At which strain along [001] under uniaxial stress does the mean nearest-neighbour distance of Si3GeSn2N8 (Pm) come to 1.827 Å, within 0.001 Å? Calculations with PBE, run in VASP, are used to settle this. Runs are possible only at the following settings: -2.4, -1.2, 0, +1.2 and +2.4 %.

The search begins at 0 %, where the calculation gives 1.824 Å. The value obtained so far is too low. Because stretching a crystal usually moves its atoms apart, the search moves to +1.2 %, which gives 1.827 Å. The result is within the tolerance, so the workflow accepts it and stops the search.